### Strain along [001] under uniaxial stress as a route to a target uniaxial stress in NaTaO3 (cubic perovskite)

The strain along [001] under uniaxial stress is varied until the uniaxial stress of NaTaO3 (cubic perovskite) comes to 6.38 GPa, within 1.00 GPa. The runs use PBE in VASP. The search is limited to the settings -3, -1.5, +1.5 and +3 %, since runs are possible there and nowhere else.

A first run at -3 % gives -14.88 GPa. So far the result is too low. It is known that more stretching needs more tensile stress. This points to +1.5 % as the next setting, which gives 5.84 GPa. That meets the target within the tolerance, so the search finishes with two runs.